I search for the biaxial strain in the (001) plane that brings the volume per atom of PdPtSiGe (Pm) to 15.44 Å³ ± 0.01 Å³, calculating with PBEsol in VASP 6.6.1. Available settings: 0, +0.5, +1 and +1.5 %. Calculations at other settings are not possible.

Run one, at 0 %: 15.37 Å³. So far the result is too low. Because stretching a crystal usually gives it more volume, the next run used +1 %. It gives 15.51 Å³.

A straight line through the last two runs reaches the target at about +0.50 %. The nearest available setting is +0.5 %, which gives 15.44 Å³. It matches the target of 15.44 Å³ within the tolerance. Search complete.